Task: find the number of layers that gives MoTe2 (P6_3/mmc) an ionisation energy of 4.823 eV, within 0.009 eV. The answer comes from HSE06@PBE calculations done in GPAW 26.7.0. Relaxation of the structures was done earlier, using rev-vdW-DF2. The available settings are 1, 2, 3 and 4 layers, and no others can be run.

At 2 layers, the first value is 4.896 eV. Too high so far. To learn the direction, a second run is made at 1 layer, giving 4.957 eV.

The value moved in the wrong direction. A run on the opposite side, at 3 layers, gives 4.822 eV. At 3 layers the 4.823 eV target is reached, with 4.822 eV. That took three runs.

The following table gives each run in sequence, from first to last.

<table>
<tr><th>layers</th><th>ionisation energy (eV)</th></tr>
<tr><td>2</td><td>4.896</td></tr>
<tr><td>1</td><td>4.957</td></tr>
<tr><td>3</td><td>4.822</td></tr>
</table>